The aim is to find the biaxial strain in the (010) plane at which the mean nearest-neighbour distance of LaScAl2O6 (Imm2) reaches 1.9625 Å, to within 0.0010 Å. Calculations with PET-OMat-S+D3(BJ) in UPET 0.3.1 are used for this. Calculations are restricted to 0, +1.5, +3 and +4.5 %, with no values in between.

The search starts at +3 %, which gives 1.9760 Å.

+1.5 % is chosen next because the value is too high and stretching a crystal usually moves its atoms apart. It gives 1.9704 Å.

Drawing a straight line through the last two results gives about −0.6 %, so the next run is at 0 %, the nearest setting. It gives 1.9623 Å.

This is within the tolerance, so the search ends.